## A search among crystals that contain germanium for a given effective hole mass

Which of 11 crystals that contain germanium has an effective hole mass of 2.00 mₑ, within 0.07 mₑ? To find out, we calculate the effective hole mass of one candidate after another with RPBE in GPAW. These calculations start from structures that had previously been relaxed with PBEsol. Previous calculations have established the minimum direct gap of each candidate. These values are collected here.

\begin{tabular}{lr}
\hline
candidate & minimum direct gap (eV) \\
\hline
Ge2Pb4TeSe4S (Amm2) & 0.602 \\
TiGeO4 (P-42\_1m) & 1.613 \\
ZnGeP2 (I-42d) & 1.497 \\
ZrSi2GeO8 (I-4m2) & 1.614 \\
HfGeO4 (P-42\_1m) & 2.684 \\
Si7Ge5 (Cm) & 0.692 \\
SiGeO4 (P-42\_1m) & 3.067 \\
GeSnO4 (P-42\_1m) & 1.115 \\
Mg4Hf2SiGeN8 (P1) & 3.013 \\
SiGe2SnO8 (P2/m) & 1.844 \\
SiGeO4 (P2\_1/c) & 2.847 \\
\hline
\end{tabular}

Since earlier results for crystals that contain germanium show that a larger minimum direct gap mostly goes with a larger effective hole mass, the minimum direct gap serves as a guide in this search.

We start with Ge2Pb4TeSe4S, which gives 0.19 mₑ. Since the value is too low, the next candidate is HfGeO4, with a larger minimum direct gap of 2.684 eV. Its result is 1.97 mₑ. The search is complete after two runs, with this crystal as the result.